This section determines the biaxial strain in the (100) plane for which Sr2TaInO6 (C2/m) has a band gap of 3.52 eV, with a tolerance of 0.02 eV. The calculations were done with GPAW at the PBE level. Settings other than 0, +1, +2 and +3 % cannot be run.

A first calculation at 0 % yields 3.83 eV. Run 1 was made at an extreme setting. Its result exceeds the target, which leaves the settings on one side as the only candidates. +1 % follows and yields 3.73 eV.

A straight line through the last two runs reaches the target at about +3.1 %. The nearest available setting is +3 %, which gives 3.52 eV. The result is within the tolerance, so no further runs are needed. Total: three runs.